The question is at which biaxial strain in its plane the mean nearest-neighbour distance of TaMoSe4 (single layer) reaches 2.5857 Å, within 0.0010 Å. Calculations with SevenNet-l3i5 in SevenNet 0.13.0 answer it. The set of accessible settings is limited to -2.4, -1.2, 0, +1.2 and +2.4 %.

The first run is made at −2.4 %. It gives 2.5596 Å. The current value is too low. It is known that stretching a crystal usually moves its atoms apart. The next setting is chosen on that basis. The run uses −1.2 %. It gives 2.5657 Å. The last two results define a straight line. It meets the target near +2.7 %. The next run is at +2.4 %, the nearest available setting, and gives 2.5862 Å. The condition is fulfilled. No further runs are needed.